Which of 12 crystals that contain silicon has a minimum direct gap of 5.798 eV, within 0.200 eV? The minimum direct gap is calculated with PBEsol in the unnamed code, one candidate at a time.

Earlier calculations provide the mean nearest-neighbour distance of each candidate, as listed below.

| candidate | mean nearest-neighbour distance (Å) |
|---|---|
| MgSiAs2 (I-42d) | 2.42 |
| SiO2 (P4_12_12) | 1.62 |
| Si3Ge3N8 (R-3m) | 1.84 |
| Mg2HfSiO6 (R3) | 1.88 |
| Sr3Si2P4 (C2/c) | 2.51 |
| Si3GeSn2N8 (Pm) | 1.79 |
| ZnSi2GeO7 (C2) | 1.68 |
| Si7Ge (Pmm2) | 2.36 |
| Zr4SiO10 (R-3m) | 2.07 |
| Si3CO8 (C2) | 1.52 |
| CdAg2SiS4 (I-42m) | 2.28 |
| CdSiO3 (R-3) | 1.87 |

In crystals that contain silicon, as earlier calculations show, a larger mean nearest-neighbour distance mostly coincides with a smaller minimum direct gap. The search takes this tendency as its guide.

The search starts with SiO2, which gives 5.571 eV. The result falls short of the target, and the search turns to a smaller mean nearest-neighbour distance. The choice is Si3CO8, at 1.52 Å, which yields 5.832 eV. This crystal fulfils the requirement, and no further candidates need to be examined.